## Adjustment of the volume per atom of KMgF3 (cubic perovskite) by variation of strain along [110] under uniaxial stress

For KMgF3 (cubic perovskite), the strain along [110] under uniaxial stress was sought at which the volume per atom equals 13.621 Å³ to within 0.020 Å³, using CP2K with PBE+D4. No settings other than -1.5, 0, +1.5 and +3 % are accessible in the calculations.

The first run, at -1.5 %, gave 13.277 Å³. It is known that stretching a crystal usually gives it more volume. Because the current value is too low, 0 % was chosen next, and it yielded 13.384 Å³. From a straight line through the last two points, the target is expected at approximately +3.3 %, so the nearest available setting, +3 %, was used next, giving 13.611 Å³. This is within the tolerance of the target, and the search was ended after three runs.